## Setting the mean nearest-neighbour distance of BaSrRu2O6 (Imm2) through the biaxial strain in the (001) plane

This section determines, by calculation with PBE in VASP, the biaxial strain in the (001) plane that gives BaSrRu2O6 (Imm2) a mean nearest-neighbour distance of 2.1280 Å to within 0.0005 Å. At settings other than -0.5, 0, +0.5 and +1 %, no runs could be done.

A first run is made at 0 %. It gives 2.1320 Å.

The current result is too high, and stretching a crystal usually moves its atoms apart. This fixes the side on which the next setting is chosen. At −0.5 % the calculation gives 2.1279 Å.

With this value the tolerance is met, and the search is complete.

By interpolation between the runs, the setting that gives exactly 2.1280 Å is about −0.488 %.